### Identifying, among crystals of space group P4/mmm that contain oxygen, a crystal with a given effective hole mass

To find which of 9 crystals of space group P4/mmm that contain oxygen reaches an effective hole mass of 0.80 mₑ to within 0.03 mₑ, candidates were calculated in turn using PBE as implemented in FLEUR MaX-R8.1. The crystal structures used in these calculations had previously been relaxed with PBEsol. The table below lists the candidates together with their minimum direct gap, taken from earlier calculations.

```
candidate  minimum direct gap (eV)
LuBi2ClO4                     1.58
TiGe2SnO6                     1.98
LuYAl2O6                      3.65
Li2TaNbO6                     2.15
Ca2ZrTiO6                     1.96
LaYSc2O6                      2.59
LiGaO2                        1.21
Lu2ScAlO6                     2.96
Y2ScAlO6                      2.63
```

The choice was guided by earlier results for crystals of space group P4/mmm that contain oxygen, in which a larger minimum direct gap usually accompanied a smaller effective hole mass. For Li2TaNbO6, the first crystal calculated, the effective hole mass is 1.75 mₑ. Since the value exceeds the target, the next candidate is LuYAl2O6, whose minimum direct gap is larger at 3.65 eV. Its result is 0.74 mₑ. Since the value falls short of the target, the next candidate is Y2ScAlO6, whose minimum direct gap is smaller at 2.63 eV. Its result is 0.82 mₑ. Its result meets the target of 0.80 mₑ within the tolerance, which identifies it as the crystal sought.